Picking a crystal from crystals of space group Cmm2 to match a set Young's modulus

The task is to pick from 14 crystals of space group Cmm2 one whose Young's modulus is 69.18 GPa, to within 10.00 GPa. I run MACE-MPA-0 calculations in MACE for one candidate after another. Earlier calculations give the volume per atom of each candidate, as listed below.

\begin{tabular}{lr}
\hline
candidate & volume per atom (Å³) \\
\hline
HfSiGeSnO8 & 10.63 \\
Ba2CaTi3O9 & 13.12 \\
Zn3CdSe2S2 & 23.38 \\
Zr2Ta5NbSi4 & 16.89 \\
HfTiNb2O8 & 12.06 \\
Ti2Cr2CN3 & 8.78 \\
AlGa3P2N2 & 15.71 \\
HfSiSn2O8 & 11.30 \\
TiSiSn2O8 & 10.81 \\
Ba3HfTi2O9 & 13.93 \\
LuHf2NbO8 & 12.90 \\
NbW2MoC4 & 10.64 \\
TiTaMo2 & 16.58 \\
MgZn3Se2S2 & 22.72 \\
\hline
\end{tabular}

I choose using a trend from earlier results for crystals of space group Cmm2: where the volume per atom is larger, the Young's modulus is mostly lower.

1. For HfTiNb2O8, my first candidate, I obtain 196.57 GPa.
2. The value is too high, so the next candidate is Zr2Ta5NbSi4, with a larger volume per atom of 16.89 Å³. It yields 259.78 GPa.
3. The result for Zr2Ta5NbSi4 moved away from the target, against the rule of thumb. So the volume per atom is not all that counts, and I continue the search. To bring the value down I need a larger volume per atom, so I calculate Zn3CdSe2S2 (23.38 Å³) and find 63.99 GPa.

This crystal is the answer, and I need no further candidates.